Which of the crystals of space group P3m1 has the wanted volume per atom

The aim is to find, among 12 crystals of space group P3m1, one with a volume per atom of 22.7 Å³, within a tolerance of 0.8 Å³. The calculations use MACE-MPA-0 in MACE and are done one candidate at a time. The mean atomic mass of each candidate is already known and is listed below.

```
candidate,mean atomic mass (u)
Si4Ge2SnC3,41
Mg4SiGeO8,23
Al2GaSbP2,51
NaLi5P2,15
V3Co2NiSi3,46
Si6Ge7Pb2C,69
SiGe5Sn2,79
Ga2InBP4,49
TaWN2,98
Tl9SbAs2S9,114
Ge3Sn2Pb3,135
AlGaIn2Sb4,102
```

For crystals of space group P3m1, earlier results suggest that a higher mean atomic mass usually comes with a larger volume per atom, and the search follows this.

First we calculate Si4Ge2SnC3, which gives 14.9 Å³.

The value lies below the target. The next candidate, SiGe5Sn2, has a higher mean atomic mass of 79 u and yields 25.7 Å³.

A straight line through the two latest results meets the target at a mean atomic mass of about 68 u, so the next candidate is Si6Ge7Pb2C, at 69 u. It yields 22.5 Å³.

The search therefore ends with this crystal.